The aim is to find the biaxial strain in the (001) plane at which the in-plane stress of HfO2 (rutile) equals -5.630 GPa to within 1.000 GPa. I use PET-OMat-S calculations carried out with UPET 0.3.1. Only the settings -3, -1.5, +1.5 and +3 % could be computed, so the answer has to be chosen from among them.

I start at -3 % and obtain -11.706 GPa. At this point my result was too low. It is known that more stretching needs more tensile stress, so the next setting I chose was +1.5 %, and it yielded 5.157 GPa. Drawing a straight line through the two most recent results, I place the target at about -1.4 %. The calculation at -1.5 %, the closest setting available, yields -5.634 GPa. The result agrees with -5.630 GPa within the tolerance, which concluded the search. In total I made three runs.